Search among crystals of space group P-43m for a given minimum optical phonon frequency

Which of 10 crystals of space group P-43m has a minimum optical phonon frequency of 142.6 cm⁻¹, within 5.0 cm⁻¹? The minimum optical phonon frequency is calculated with PET-OMat-S in UPET, one candidate at a time.

The bulk modulus of each candidate is known from earlier calculations and is listed below.

```
candidate  bulk modulus (GPa)
Mo3SiC4                   217
Si4GeC3                   155
Zn3Cd3P4                   56
Mg3Ag2S4                   50
Na3SrYSe4                  30
Mn3ZnTe4                   41
Cu4SnN4                   142
Mg4VN4                    126
Mg3Cu3P4                   75
Ti3TaC4                   167
```

The search is guided by a trend seen in earlier results for crystals of space group P-43m: where the bulk modulus is higher, the minimum optical phonon frequency is mostly higher as well. Starting with Mn3ZnTe4, the result is 49.9 cm⁻¹. The result is too low. A crystal with a higher bulk modulus follows, Cu4SnN4 at 142 GPa, and gives 72.6 cm⁻¹. To raise the result, a crystal with a higher bulk modulus is taken: Mo3SiC4 (217 GPa). Its result is 141.6 cm⁻¹. The result lies within the tolerance, so this crystal is the one sought. The search took three runs.